The question was at which strain along [110] under uniaxial stress the mean nearest-neighbour distance of ZrTiPb2O6 (P4mm) reaches 2.0462 Å, within 0.0005 Å. It was answered by calculations with PBE in GPAW. Only -1, -0.5, 0, +0.5 and +1 % are available as settings for these runs.

A value of 2.0423 Å was obtained from the first run, at 0 %.

It is known that stretching a crystal usually moves its atoms apart. With the current value too low, the search was therefore moved to +1 %, where 2.0463 Å was found.

This lies within the tolerance, and the search was stopped after two runs.